## Search over strain along [100] under uniaxial stress for a wanted uniaxial stress of BaNiSeO (Cmcm)

Calculations with PBE in CP2K 2026.2 were used to find the strain along [100] under uniaxial stress at which BaNiSeO (Cmcm) has a uniaxial stress of 0.70 GPa, within 0.07 GPa. Calculations are restricted to the settings -1, -0.5, +0.5 and +1 %, and no others can be run.

The search was started at −1 %, where −0.70 GPa was obtained.
The run so far gave a value that is too low, and more stretching needs more tensile stress. This points towards −0.5 %, which was run next and gave −0.35 GPa.
A straight line through the last two results gives about +1.00 % for the target. The nearest available setting is +1 %, which gave 0.74 GPa.
The tolerance is met by this value, so the search was concluded.